At which share of Hg replaced by Sb does the lattice parameter a of HgTe (zinc blende) reach 6.60 Å, within 0.01 Å? This is answered with PBEsol calculations in VASP 6.6.1. Runs are available only at 0, 6.25, 12.5 and 25 %.

Starting at 6.25 %, the calculation gives 6.56 Å. Too low. With one run the direction is unknown, so a second run is made at 12.5 %: 6.60 Å. The target is 6.60 Å, and this result is within tolerance. The search ends after two runs.